The aim is to find the strain along [010] under uniaxial stress at which the density of LuYTa2O8 (C2) reaches 8.463 g/cm³, within 0.008 g/cm³. Calculations with r2SCAN in VASP answer this. Only the settings 0, +1, +2 and +3 % were available for the runs.

The starting point is 0 %. It gives 8.617 g/cm³.

The value obtained so far is too high. Since stretching a crystal usually lowers its density, the search moves to +2 %. This run gives 8.514 g/cm³.

A straight line through the last two runs reaches the target at about +3.0 %. The nearest available setting is +3 %. It gives 8.463 g/cm³.

The result falls within the tolerance. In total, the search took three runs.